### Finding a crystal with a chosen band gap among crystals that contain magnesium

Using GLLB-SC in GPAW 26.7.0, we work through 10 crystals that contain magnesium, one at a time, in search of a band gap of 1.4 eV within 0.1 eV. We use crystal structures that were relaxed beforehand with PBEsol. For all candidates, the mean atomic mass is known in advance, as the following table shows.

| candidate | mean atomic mass (u) |
|---|---|
| Mg2ZnO3 (Immm) | 27.00 |
| MgCd2S3 (P3m1) | 57.55 |
| Mg4SiGe2SnN8 (P1) | 31.33 |
| MgGeP2 (I-42d) | 39.72 |
| MgSe (rock salt) | 51.64 |
| MgZnCd2S4 (I-4) | 55.34 |
| MgSe (zinc blende) | 51.64 |
| MgPb2TeSe2 (Imm2) | 120.71 |
| MgZnCd2Te3S (P1) | 91.17 |
| Mg4ZnCdAs4 (Pm) | 57.47 |

The choice follows a trend from earlier results for crystals that contain magnesium: where the mean atomic mass is higher, the band gap is mostly smaller.

For the first candidate, MgGeP2, the calculation yields 2.5 eV. The result is too high. A higher mean atomic mass points to MgCd2S3, with 57.55 u, and the calculation gives 3.1 eV. The result for MgCd2S3 goes against the rule of thumb and away from the target, showing that the mean atomic mass does not settle the question alone. Since the result is too high, the next candidate has a higher mean atomic mass. We choose MgZnCd2Te3S (91.17 u) and obtain 2.2 eV. To bring the result down, we take a crystal with a higher mean atomic mass, namely MgPb2TeSe2 at 120.71 u. Its result is 1.4 eV. The value lies within the tolerance, so this is the crystal in question and no further candidates need checking.